### Finding a crystal with a wanted maximum zone-centre phonon frequency without LO shift among crystals of space group I-4m2

The question here is which of 10 crystals of space group I-4m2 has a maximum zone-centre phonon frequency without LO shift of 187.79 cm⁻¹, within 20.00 cm⁻¹. The maximum zone-centre phonon frequency without LO shift is calculated one candidate at a time with PBEsol in the unnamed code. Before the search starts, the mean atomic mass of each candidate is known. The values are given below.

```json
[
  {"candidate": "In2CuAsSe2", "mean atomic mass (u)": 87.7},
  {"candidate": "YGa2InN4", "mean atomic mass (u)": 49.9},
  {"candidate": "Sn4Pb", "mean atomic mass (u)": 136.4},
  {"candidate": "Al2In3P5", "mean atomic mass (u)": 55.3},
  {"candidate": "MgZn2Hg2Te5", "mean atomic mass (u)": 119.4},
  {"candidate": "NbGaO4", "mean atomic mass (u)": 37.8},
  {"candidate": "In2CuAsS2", "mean atomic mass (u)": 72.0},
  {"candidate": "TaAl2Ru", "mean atomic mass (u)": 84.0},
  {"candidate": "TiTa2NbGe4", "mean atomic mass (u)": 99.1},
  {"candidate": "TiCuAgRu", "mean atomic mass (u)": 80.1}
]
```

Earlier results for crystals of space group I-4m2 show that those with a higher mean atomic mass mostly have a lower value of the maximum zone-centre phonon frequency without LO shift. This was used to guide the choice of candidates. In2CuAsSe2 is calculated first, with a result of 218.51 cm⁻¹. Since the result is above the target, a crystal with a higher mean atomic mass is chosen next. This is TiTa2NbGe4, whose mean atomic mass is 99.1 u, and it gives 278.07 cm⁻¹. With TiTa2NbGe4, the value moved away from the target instead of closer, which shows that the mean atomic mass does not decide everything. The search therefore continues. Since the result is above the target, a crystal with a higher mean atomic mass is chosen next. This is MgZn2Hg2Te5, whose mean atomic mass is 119.4 u, and it gives 277.37 cm⁻¹. The value is too high. The next choice is therefore Sn4Pb, which has a higher mean atomic mass of 136.4 u, and its result is 174.60 cm⁻¹. Since this lies within the tolerance, this crystal is the one being searched for.